The aim is a band gap of 6.46 eV for K2HfF6 (C2/c), within 0.01 eV. The biaxial strain in the (001) plane required is searched for with PBEsol in VASP. No settings other than -1, 0, +1 and +2 % were considered in the runs.

The first calculation, at 0 %, results in 6.50 eV. The value is too high. Since one run does not show which way to go, a second run is made at +1 %, giving 6.57 eV. Linear estimation from the last two results gives about -0.6 %. At -1 %, the nearest setting available, 6.47 eV is obtained. This is within the tolerance, and the search is ended.